The aim is to find the biaxial strain in the (0001) plane at which the density of LaGa2 (P6/mmm) reaches 6.651 g/cm³, within 0.006 g/cm³. This is determined by calculations with PBEsol in Quantum ESPRESSO. Runs can be performed at -0.5, 0, +0.5 and +1 %, and at no other setting.

The first run, at -0.5 %, gives 6.724 g/cm³. It is known that stretching a crystal usually lowers its density. As the value was too high, the search moved to +0.5 %, and the result was 6.651 g/cm³. The deviation from the target is within the tolerance. The search therefore ends.